At which biaxial strain in the (0001) plane does the elastic constant C13 of SrHgO2 (R-3m) reach 53.4 GPa, within 0.5 GPa? This is determined here through PBEsol calculations in Quantum ESPRESSO 7.5. Results can be obtained at -1.5, -0.75, 0, +0.75 and +1.5 %. Intermediate or additional settings are not available.

At 0 %, the initial calculation yields 50.7 GPa.
A second run is needed to find the direction, the first value being too low. It is made at +1.5 % and gives 46.0 GPa.
A straight line through the last two runs reaches the target at about -0.86 %. The nearest available setting, -0.75 %, gives 53.2 GPa.
The target is thereby reached within the tolerance, which ends the search after a total of three runs.